Here the question is which of 12 crystals that contain oxygen reaches a minimum direct gap of 3.720 eV, within 0.100 eV. We answer it by calculating one candidate after another with PBEsol in GPAW.

Previous calculations fix the formation energy of every candidate. The table below gathers these results.

| candidate | formation energy (eV/atom) |
|---|---|
| K2SrC2O6 (R-3m) | -2.0659 |
| TiGeSeO2 (Pmm2) | -1.5266 |
| HfGe3O8 (P2) | -2.1390 |
| SiGe2SnO8 (Immm) | -1.9379 |
| AlBiO4 (P3_221) | -1.5000 |
| HfCd2SnO6 (P4/m) | -1.8954 |
| ZrSnO3 (cubic perovskite) | -2.3895 |
| Hf2GeO6 (P-3m1) | -2.6815 |
| La5YO9 (P3m1) | -3.4688 |
| Y2TiPbO6 (R32) | -2.7187 |
| CaTi2GeO6 (Fm-3m) | -2.6088 |
| RbLaTa2O7 (P4/mmm) | -2.9723 |

For crystals that contain oxygen, earlier results link a higher formation energy to a smaller minimum direct gap in most cases, and the search relies on this link.

The first candidate is Hf2GeO6, and its minimum direct gap is 2.237 eV.

Since the value is too low, the search moves to RbLaTa2O7, whose formation energy is lower at -2.9723 eV/atom. Its result is 2.302 eV.

To raise the result, the next candidate is La5YO9, whose formation energy of -3.4688 eV/atom is lower. It gives 3.766 eV.

The search therefore ends with this crystal, after three runs.